This search goes through 9 crystals of space group C222 to find one with a minimum direct gap of 0.744 eV, within 0.100 eV. The minimum direct gap is calculated with LDA in GPAW 26.7.0, one candidate at a time. For the geometry, the structures were taken as relaxed earlier with r2SCAN.

To guide the choice, the table below gives the known mean atomic mass for every candidate.

```
candidate  mean atomic mass (u)
Si2CO6                       18
Ge2SnO6                      40
HfTi3O8                      38
Al6AsP5                      33
Al2GaN3                      28
Si2SnO6                      30
Ga6AsP5                      54
ZrTi3O8                      30
In6AsP5                      77
```

Among crystals of space group C222, those with a higher mean atomic mass have mostly shown a smaller minimum direct gap in earlier results. That rule guides the choice here. First on the list is HfTi3O8, which gives a minimum direct gap of 2.211 eV. Because the result is too high, we choose Ga6AsP5, whose mean atomic mass of 54 u is higher. Its result is 1.388 eV. That is too high, so next is a crystal with a higher mean atomic mass: In6AsP5, at 77 u. It gives 0.189 eV. So far the search has not found a match. From the results and the rule that guided the search, the crystal we want should have a mean atomic mass between 54 u and 77 u, yet none of the remaining candidates falls in that range. The closest result came from In6AsP5, with 0.189 eV.